Which of 13 crystals that contain magnesium has a band gap of 3.3 eV, within 0.2 eV, is examined here with LDA in SIESTA, the band gap being calculated for one candidate at a time.

Earlier calculations provide the mean nearest-neighbour distance for each candidate, as summarized below.

| candidate | mean nearest-neighbour distance (Å) |
|---|---|
| MgSiO3 (R-3) | 1.80 |
| Mg2TeS (I-42d) | 2.53 |
| MgCdTe2 (P-3m1) | 2.97 |
| MgCdHg3Te5 (Imm2) | 2.78 |
| Mg3CO (Cmme) | 2.17 |
| Cs2MgH2F2 (I4/mmm) | 2.26 |
| MgS (R3m) | 2.44 |
| CaMg14Nb (P-6m2) | 3.02 |
| MgNi2Sn (Heusler) | 2.61 |
| MgZnO2 (I-42d) | 1.96 |
| MgS (zinc blende) | 2.44 |
| MgCdC2O6 (R-3) | 1.47 |
| MgScS2I (I-4m2) | 2.53 |

Among crystals that contain magnesium, a larger mean nearest-neighbour distance has been found in earlier results to go mostly with a smaller band gap, and the selection was guided accordingly.

The search is begun with MgCdC2O6, giving 3.9 eV.

This result is too high, so a crystal with a larger mean nearest-neighbour distance is taken next: MgSiO3, with a mean nearest-neighbour distance of 1.80 Å. It gives 6.3 eV.

Against the expected trend, MgSiO3 gives a value further from the target. Evidently the mean nearest-neighbour distance is not the sole factor, and further candidates are examined. To lower the result, a crystal with a larger mean nearest-neighbour distance is selected: MgS (R3m) (2.44 Å). Its calculation yields 3.3 eV.

The target of 3.3 eV is reached within the tolerance, and the search was completed after three runs with this crystal.